Search for a given formation energy among crystals that contain tantalum

The aim is to identify, among 14 crystals that contain tantalum, a crystal whose formation energy is -1.76 eV/atom within 0.10 eV/atom. Calculations with PBEsol in VASP 6.6.1 are performed on one candidate at a time. The table below lists the volume per atom of every candidate, taken from earlier calculations.

```
candidate           volume per atom (Å³)
HfTa5N6 (P-6m2)                   10.583
Hf2Ta3C5 (R-3m)                   11.408
NaLaTaFeO6 (F-43m)                11.314
CaMg14Ta (P-6m2)                  22.603
Ta2GaMo (Heusler)                 16.264
ScTaO4 (C2/c)                     10.911
TaAg (P4/nmm)                     17.260
HfTa3Si4 (Pm)                     15.411
TiTaNb2Ru8 (R3m)                  15.060
TaNbCrN3 (Imm2)                    9.915
ZrTaW2Si4 (Pm)                    15.054
ZrHfTaN3 (P-3m1)                  11.168
ScTaGa2 (Pmn2_1)                  17.423
SrHfTa2O8 (Cm)                    13.493
```

Earlier results for crystals that contain tantalum show that those with a larger volume per atom mostly have a higher formation energy, and this tendency guides the choice of candidates.

The first calculation concerns CaMg14Ta and yields a formation energy of 0.13 eV/atom. This result is too high, so a crystal with a smaller volume per atom is taken next: TaAg, whose volume per atom is 17.260 Å³. It gives 0.26 eV/atom. The calculation for TaAg departs from the target rather than approaching it. This indicates that other factors besides the volume per atom play a part. The search goes on. Since the value exceeds the target, the search turns to a crystal with a smaller volume per atom, namely ZrHfTaN3 (11.168 Å³). The result is -1.69 eV/atom. Accordingly, this is the crystal sought, and no further candidates need to be examined.